Adjusting pressure to reach a chosen Fermi velocity in Li2AgSn (F-43m)

Calculations with PBEsol in VASP were used to find the pressure that brought the Fermi velocity of Li2AgSn (F-43m) to 11.5 ×10⁵ m/s, within 0.1 ×10⁵ m/s. Settings available for the runs: 0, 5, 10 and 20 GPa. Nothing in between could be run.

The first run, at 0 GPa, gave 10.2 ×10⁵ m/s. The result of the first run, made at an end of the range of settings, was too low. That left only the settings on one side. 5 GPa was tried next and gave 10.7 ×10⁵ m/s.

Fitting a straight line to the last two runs gave about 13.0 GPa. The closest setting on hand, 10 GPa, was run next and gave 11.1 ×10⁵ m/s. The last step went the right way but not far enough, so the next run was at 20 GPa, further on. It gave 11.5 ×10⁵ m/s. That met the target within the tolerance. The search was closed after four runs.